To find the pressure at which CuAu (P4/mmm) has a longitudinal speed of sound of 4.194 km/s (within 0.020 km/s), calculations were run with PBEsol using VASP 6.6.1. The settings covered by the runs are 0, 3, 6, 9 and 12 GPa. No other settings can be checked with this data.

At 0 GPa, the first calculation gives 3.812 km/s.

The first run used a setting at one end of the available range, and its value came out too low. Only settings on one side of it remain, so the next run uses 3 GPa. It gives 3.948 km/s.

Following a straight line through the two most recent runs, the target would be met at roughly 8.4 GPa. At 9 GPa, the nearest setting, the result is 4.187 km/s.

The result is within the tolerance, so the search stops here.